Among 8 crystals of two elements, one with a Young's modulus of 64.55 GPa, within 6.00 GPa, is sought. Calculations with WC in GPAW are run one candidate at a time.

Earlier calculations report the mean nearest-neighbour distance for all candidates. The values are collected in the following table.

| candidate | mean nearest-neighbour distance (Å) |
|---|---|
| ZnAg (CsCl type) | 2.7034 |
| RuAs2 (Pnnm) | 2.4389 |
| TaC (zinc blende) | 2.0776 |
| LaZn (CsCl type) | 3.1970 |
| ZnAu (CsCl type) | 2.7195 |
| Mg2Ge (antifluorite) | 2.7599 |
| ZnCu (CsCl type) | 2.5257 |
| PdSe (rock salt) | 2.6091 |

Earlier results for crystals of two elements show a trend. Those with a larger mean nearest-neighbour distance mostly have a lower Young's modulus. We use this to guide the choice.

The first candidate is Mg2Ge. Its Young's modulus comes out at 102.37 GPa. Since the value is too high, we move to a larger mean nearest-neighbour distance. The candidate is LaZn (3.1970 Å), which gives 68.43 GPa. This is the crystal we were looking for. No more candidates are needed.